The lattice parameter c of Nb2N (P-31m) is to be brought to 4.9189 Å, within 0.0003 Å, by choice of the share of N replaced by C. Runs at several settings are calculated with PBEsol in GPAW. The runs are restricted to 0, 33.3, 66.7 and 100 %.

The search is started at 0 %, where 4.9416 Å results. Too high a value was returned by the first run, made at an extreme setting. This left settings on a single side, of which 66.7 % was taken next. It gave 4.9196 Å. Since the last step was in the right direction but too small, 100 % is calculated next, yielding 4.9189 Å. Since the tolerance is satisfied, the search stops at this point, after three runs.